Locating a required band gap among crystals of four elements

The question is which of 13 crystals of four elements reaches a band gap of 1.110 eV to within 0.200 eV. Candidates are calculated one after another with r2SCAN in VASP 6.6.1.

For each candidate, the mean nearest-neighbour distance is already available from previous calculations, as follows.

```
candidate            mean nearest-neighbour distance (Å)
Cs2NbSbO6 (Fm-3m)                                  2.222
YZnSiN3 (Cc)                                       1.861
AlGaIn2N4 (Ama2)                                   1.956
Al4In2Sb3As3 (Cm)                                  2.556
Mg2ZnGe3S6 (P2/m)                                  2.623
Hf2SiGeO8 (I-4m2)                                  1.754
HfSi2GeO8 (P3m1)                                   1.653
ScTaPb2O6 (Fm-3m)                                  2.170
Ti4AlCoN2 (P-6m2)                                  2.230
SrLi3GaTe4 (P-43m)                                 2.780
TaBi2SbO8 (Immm)                                   2.036
TiNbAl2Ru4 (P4/mmm)                                2.640
ZrHfSn2O8 (P2_1)                                   2.067
```

Within crystals of four elements, the mean nearest-neighbour distance and the band gap have so far tended to move in opposite directions, those with a larger mean nearest-neighbour distance mostly having a smaller band gap. This informs the selection. TiNbAl2Ru4 is calculated first, giving a band gap of 0.000 eV. Since the value lies below the target, Al4In2Sb3As3 is chosen for its smaller mean nearest-neighbour distance of 2.556 Å. Its result is 0.731 eV. Too low. Moving to a smaller mean nearest-neighbour distance, the search takes Ti4AlCoN2, whose mean nearest-neighbour distance is 2.230 Å, and obtains 0.000 eV. Against the rule of thumb, Ti4AlCoN2 lies further from the target than before. The mean nearest-neighbour distance evidently does not decide the matter alone, and the search goes on. Since the value lies below the target, TaBi2SbO8 is chosen for its smaller mean nearest-neighbour distance of 2.036 Å. Its result is 0.682 eV. Linear estimate from the last two results: a mean nearest-neighbour distance of about 1.914 Å. The closest candidate left is AlGaIn2N4, at 1.956 Å, which gives 1.216 eV. The crystal sought has thus been found, and the search is complete.